### Locating a desired value of electron affinity among sheets that contain sulfur

To find which of 14 sheets that contain sulfur reaches an electron affinity of 5.48 eV to within 0.07 eV, candidates were calculated in turn using PBE as implemented in CP2K 2026.2. The crystal structures used in these calculations had previously been relaxed with PBEsol. The band gap of each candidate is known from earlier calculations and is listed in the following table.

\begin{tabular}{lr}
\hline
candidate & band gap (eV) \\
\hline
WMo2S6 & 1.8 \\
Zr3Se2S4 & 0.8 \\
NbSeSI2 & 1.4 \\
Al6Se5S & 2.1 \\
NbSeSCl2 & 1.5 \\
ZrS2 & 1.1 \\
In4Se5S & 0.5 \\
Bi2Te2S & 1.0 \\
GaSbSe2S & 0.6 \\
HfTiSe2S2 & 0.0 \\
Al4Te2SeS & 1.7 \\
ZrHf3Se7S & 0.5 \\
Zr3Se4S2 & 0.6 \\
WMoS4 & 1.8 \\
\hline
\end{tabular}

The choice was guided by earlier results for sheets that contain sulfur, in which a larger band gap usually accompanied a smaller electron affinity.

1. The first candidate is Al4Te2SeS, whose electron affinity comes out as 4.03 eV.
2. Too low a value calls for a smaller band gap, so GaSbSe2S, with 0.6 eV, follows and gives 4.85 eV.
3. Since the value falls short of the target, the next candidate is HfTiSe2S2, whose band gap is smaller at 0.0 eV. Its result is 5.53 eV.

This crystal is therefore the one that was sought, and the search ended there.